AM05 calculations in VASP are run on 12 crystals of space group R-3m that contain nitrogen, one at a time, until one shows a mean nearest-neighbour distance of 2.2870 Å within 0.0100 Å.

The candidates and their known mean atomic masses:

```
candidate   mean atomic mass (u)
ScAlN2                        25
YSc2In2N5                     48
Sc3Al2N5                      26
GaIn4N5                       60
Sc2AlIn2N5                    42
Sc3GaN4                       33
Y2Sc3N5                       38
Y3InN4                        55
Y4GaN5                        50
ScInN2                        47
Y2In3N5                       59
MgCN2                         16
```

Earlier calculations on crystals of space group R-3m that contain nitrogen show mean atomic masses and mean nearest-neighbour distances rising mostly together: a higher mean atomic mass tends to come with a larger mean nearest-neighbour distance. The search relies on this.

1. The search starts with Y3InN4, which yields 2.3942 Å.
2. To bring the value down, the next choice has a lower mean atomic mass: YSc2In2N5, with 48 u, giving 2.2921 Å.

The result meets the target, so this crystal ends the search.